Finding the thickness of a film with (111) faces that gives CoSi2 (fluorite) a chosen mean nearest-neighbour distance

This section describes a search for the thickness of a film with (111) faces that brings the mean nearest-neighbour distance of CoSi2 (fluorite) to 2.311 Å, within a tolerance of 0.001 Å. All runs used MACE-MPA-0 in MACE 0.3.16. The setting can take only the values 9.2, 12.2, 15.3 and 18.3 Å, and no other values were available for the calculations.

At 9.2 Å, the first calculation yields 2.298 Å. Because the first run was made at an extreme setting and its value came out too low, the search can move in one direction only. With 15.3 Å, the result is 2.307 Å.

The last step helped but was not large enough. A run further on, at 18.3 Å, gives 2.310 Å. This is within the tolerance, so the search is complete.